Our question: at what pressure does the volume per atom of HfNbN2 (P-6m2) reach 10.60 Å³, within 0.02 Å³? We answer it with PBEsol calculations in SIESTA 5.4.2. We can only run the calculation at a fixed set of settings. These are 0, 5, 10 and 15 GPa.

We begin with a run at 0 GPa. It returns 10.92 Å³. We are too high at the moment. Recall that pressure lowers the volume per atom. This points us to 5 GPa, which gives 10.74 Å³. Draw a straight line through the last two runs. It reaches the target at about 8.9 GPa. The nearest available setting is 10 GPa. It gives 10.59 Å³. That meets the tolerance. No further runs are needed.